**Locating the biaxial strain in the (001) plane at which ZrHfSi2O8 (I-4m2) reached the desired band gap**

In this section, the biaxial strain in the (001) plane was sought at which the band gap of ZrHfSi2O8 (I-4m2) reached 4.68 eV to within 0.01 eV. The runs were made with PBE in the unnamed plane-wave code. Only the settings -0.8, 0, +0.8 and +1.6 % were open to calculation.

At -0.8 %, the first calculation yielded 4.74 eV. The first run used the extreme setting at one end of the available range, and its value was already too high. Only settings on one side of it could therefore bring the value down, and the next run used 0 %, which gave 4.68 eV. It fell within the tolerance, so the search stopped at this point.